Task: find the share of Hg replaced by Cd that brings the band gap of Zn5Hg3S8 (Pm) to 0.91 eV. The result may deviate by 0.04 eV. We compute with LDA in GPAW. The available settings are 0, 33.3, 66.7 and 100 %. No others can be used.

A run at 100 % comes first. It returns 1.48 eV.

An extreme setting was tried first. The value there is too high. Only one direction is left open. Setting 66.7 % is run next. It yields 1.13 eV.

The linear estimate from the last two runs is about 46 %. We run the nearest setting, 33.3 %. The result is 0.90 eV.

The target of 0.91 eV is met within the tolerance. The search stops here.